We searched among 9 crystals that contain gallium for one with a band gap of 3.11 eV, within 0.10 eV, calculating the band gap with LDA (VWN) in FLEUR for one candidate at a time. The crystal structures used in these calculations had been relaxed beforehand with PBEsol.

The table below gives the known mean atomic mass for every candidate.

| candidate | mean atomic mass (u) |
|---|---|
| GaInAs2 (R3m) | 83.6 |
| AlGaO3 (C2/m) | 28.9 |
| GaInF6 (R-3) | 37.3 |
| InGaZnO4 (R3m) | 44.8 |
| ScGa2InN4 (R3m) | 44.4 |
| Sc2GaInS6 (Cm) | 46.7 |
| Cs2GaAuCl6 (Fm-3m) | 74.5 |
| GaNiCu (P3m1) | 64.0 |
| ScGaO3 (P6_3/mmc) | 32.5 |

The choice of candidates was guided by earlier results for crystals that contain gallium, in which a higher mean atomic mass mostly goes together with a smaller band gap.

The initial calculation, for GaInAs2, gives 0.00 eV. The value falls short of the target, and we therefore selected Sc2GaInS6, whose mean atomic mass of 46.7 u is lower. Its calculation gives 1.32 eV. This is below the target, so we turned to a crystal with a lower mean atomic mass, namely AlGaO3 (28.9 u), which gives 3.14 eV. This crystal is therefore the one sought, and the search ended after three runs.